This search concerns MoS2 (single layer). We want the biaxial strain in its plane at which its minimum direct gap is 1.57 eV, within 0.02 eV. All runs use PBEsol in FLEUR. Only the settings 0, +1, +2 and +4 % can be used for the runs.

We start at 0 %. The result is 1.81 eV. Our first run took an end setting. The value came out too high. So we can only move in one direction. We try +1 % and get 1.69 eV. From the last two runs, a straight line points to about +2.0 %. We use +2 %, the nearest available setting. The result is 1.58 eV. The run at +2 % gives 1.58 eV. This is within the tolerance, so the search ends after three runs.